Which of 13 crystals with the spinel structure has a mean nearest-neighbour distance of 2.5730 Å, within 0.0300 Å? To answer this, the mean nearest-neighbour distance is computed with SCAN, using VASP, for one candidate at a time.

For all candidates, the mean atomic mass is available in advance, as shown below.

<table>
<tr><th>candidate</th><th>mean atomic mass (u)</th></tr>
<tr><td>MgAl2O4</td><td>20</td></tr>
<tr><td>MgSc2O4</td><td>25</td></tr>
<tr><td>MgCo2S4</td><td>39</td></tr>
<tr><td>MgTi2O4</td><td>26</td></tr>
<tr><td>Al2CdS4</td><td>42</td></tr>
<tr><td>MgGa2O4</td><td>33</td></tr>
<tr><td>Y2CdS4</td><td>60</td></tr>
<tr><td>Sc2CdS4</td><td>47</td></tr>
<tr><td>Al2CdSe4</td><td>69</td></tr>
<tr><td>CaCo2S4</td><td>41</td></tr>
<tr><td>MgCr2O4</td><td>27</td></tr>
<tr><td>ZrSi2N4</td><td>29</td></tr>
<tr><td>Ga2CdS4</td><td>54</td></tr>
</table>

Among crystals with the spinel structure, a higher mean atomic mass has mostly gone with a larger mean nearest-neighbour distance in earlier results, and the search makes use of this. For the first candidate, CaCo2S4, the calculated mean nearest-neighbour distance is 2.3582 Å. Because the last result is too low, the search moves to a crystal with a higher mean atomic mass, namely Ga2CdS4 (54 u). The result is 2.4712 Å. A straight line through the last two results places the target at a mean atomic mass of about 66 u. Of the remaining candidates, Al2CdSe4 comes nearest, with 69 u, and it gives 2.5755 Å. That result is within the tolerance, so this is the crystal that was sought.